# Searching crystals that contain nitrogen for a given band gap

The aim is to find, among 13 crystals that contain nitrogen, a crystal whose band gap is 3.010 eV to within 0.100 eV. Candidates were calculated one after another using revPBE+D3(BJ) in CP2K. The geometries were taken from an earlier relaxation performed with PBE. The following table gives the previously known mean atomic mass for every candidate.

\begin{tabular}{lr}
\hline
candidate & mean atomic mass (u) \\
\hline
In2SbN (R-3m) & 91 \\
Ga3InN4 (Cm) & 48 \\
AlGa5N6 (Cm) & 38 \\
InN (wurtzite) & 64 \\
GaInAsN (P3m1) & 68 \\
AlGaIn2N4 (Cm) & 48 \\
InAlN2 (P3m1) & 42 \\
AlGaIn3N5 (Cm) & 51 \\
Al2GaN3 (P6\_3mc) & 28 \\
In5Sb3N2 (I-4m2) & 97 \\
Ga2In3As3N2 (R3m) & 74 \\
Si3N4 (P6\_3/m) & 20 \\
Si2GeSn3N8 (Pm) & 43 \\
\hline
\end{tabular}

The selection is guided by earlier results for crystals that contain nitrogen: in these, a higher mean atomic mass mostly goes with a smaller band gap.

For Ga3InN4, the first candidate, the calculated band gap is 0.914 eV. The value lies below the target. Si3N4, whose mean atomic mass is lower at 20 u, is therefore calculated next and gives 4.209 eV. Linear estimate from the last two points: target at a mean atomic mass of about 30 u. Closest remaining candidate: Al2GaN3, at 28 u. Result: 3.055 eV. This is the crystal that was looked for, and the search concludes after three runs.